For Si (I4_1/amd), the biaxial strain in the (001) plane is sought at which the density equals 3.028 g/cm³ to within 0.005 g/cm³. The density is calculated with PET-OMAD-S using UPET. Only the settings -1, 0, +1 and +2 % were available for the calculations.

At 0 %, the result was 3.100 g/cm³. Since the value so far is too high and stretching a crystal usually lowers its density, the search continued with +1 %. This run gave 3.065 g/cm³. The last two results, joined by a straight line, indicate roughly +2.1 %. At +2 %, the closest setting, the result was 3.028 g/cm³. This result falls within the accepted tolerance around the target of 3.028 g/cm³. No further setting was tested.